### Looking through crystals of space group Cm for the right minimum direct gap

The task is to pick out, from 8 crystals of space group Cm, one with a minimum direct gap of 0.74 eV within 0.10 eV. The candidates are calculated singly with rev-vdW-DF2 in CP2K. Before these calculations, we relaxed all structures with PBE. Below is the mean atomic mass for every candidate, known before the search starts.

\begin{tabular}{lr}
\hline
candidate & mean atomic mass (u) \\
\hline
AlGa2BN4 & 29.16 \\
Y2AlBN4 & 33.95 \\
Al2GaN3 & 27.62 \\
YAl4GaN6 & 29.22 \\
MgGe2PbN4 & 54.10 \\
Ga3As2P & 65.00 \\
Al2SiGeO7 & 24.24 \\
Sc2AlBN4 & 22.97 \\
\hline
\end{tabular}

Earlier results for crystals of space group Cm show that those with a higher mean atomic mass mostly have a smaller minimum direct gap. We use this to guide the choice.

Our first calculation, for AlGa2BN4, gives 2.64 eV. The result is above the target, so the next pick has a higher mean atomic mass. That is MgGe2PbN4, with 54.10 u, and it gives 1.32 eV. The value is too high, so we went for Ga3As2P, which has a higher mean atomic mass of 65.00 u. It gives 0.40 eV. The search ends here without a match. Going by the results so far and the rule that guided the search, the crystal we want should have a mean atomic mass between 54.10 u and 65.00 u, but none of the untried candidates falls in that range. The closest result came from Ga3As2P, at 0.40 eV.